The task is to find the strain along [001] under uniaxial stress at which BiO2 (C2/c) has a maximum zone-centre phonon frequency without LO shift of 636.75 cm⁻¹, to within 0.50 cm⁻¹, using calculations with PBEsol in the unnamed plane-wave code. Keep in mind that runs are available only at 0, +1, +2 and +3 %, so the answer has to be one of these values.

The first calculation, at 0 %, yields 633.28 cm⁻¹.
Run one took an extreme setting and fell short. Settings on one side are all that is left. Trying +1 % gives 636.85 cm⁻¹.
This meets the target of 636.75 cm⁻¹ within the tolerance, and the search is complete.